### A crystal with the chosen substitution energy among indium-doped crystals that contain tin

I am looking for a crystal among 17 indium-doped crystals that contain tin whose substitution energy is 1.0 eV, within 0.1 eV. Each candidate is calculated in turn with PET-OMat-S in UPET 0.3.1. The distance to the site's neighbours of each candidate is known from earlier calculations and is listed below.

| candidate | crystal structure | defect | mean distance to neighbours (Å) |
|---|---|---|---|
| Ge3Sn | P6_3mc | In-doped, cell of 32 atoms | 2.689 |
| ZnSnSb2 | I-42d | In-doped, cell of 32 atoms | 2.850 |
| CuAu3Sn4 | P-3m1 | In-doped, cell of 32 atoms | 2.866 |
| Si5GeSnC5 | P3m1 | In-doped, cell of 36 atoms | 2.235 |
| Si3Ge2SnN8 | C2 | In-doped, cell of 28 atoms | 2.101 |
| Au5Sn | R32 | In-doped, cell of 24 atoms | 2.976 |
| Si4SnC5 | R3m | In-doped, cell of 40 atoms | 2.148 |
| SiGe5Sn2 | P3m1 | In-doped, cell of 32 atoms | 2.607 |
| HfGeSn2O8 | Immm | In-doped, cell of 24 atoms | 2.159 |
| Cd2Sn2Sb3P | C2 | In-doped, cell of 32 atoms | 2.786 |
| Sn4As3 | R-3m | In-doped, cell of 28 atoms | 2.823 |
| Si2GeSnC2 | P3m1 | In-doped, cell of 36 atoms | 2.205 |
| Sn3PbSe4 | Pm-3m | In-doped, cell of 32 atoms | 3.068 |
| MgCdSn2P4 | I-4 | In-doped, cell of 32 atoms | 2.605 |
| Si2SnO6 | C2 | In-doped, cell of 36 atoms | 2.042 |
| Si7Sn | P3m1 | In-doped, cell of 32 atoms | 2.548 |
| Cd2Sn2AsP3 | C2 | In-doped, cell of 32 atoms | 2.633 |

For indium-doped crystals that contain tin, those whose distance to the site's neighbours is larger have mostly had a substitution energy that is lower, according to earlier results. That guides which candidate comes next.

Starting with In-doped Si5GeSnC5, the substitution energy is 1.6 eV. Above target. The next choice is In-doped MgCdSn2P4, with a larger distance to the site's neighbours of 2.605 Å, giving 0.0 eV. Too low, so I pick In-doped Si7Sn, whose distance to the site's neighbours is smaller at 2.548 Å. Its result is 1.0 eV. That matches the target of 1.0 eV, and the search stops after three runs.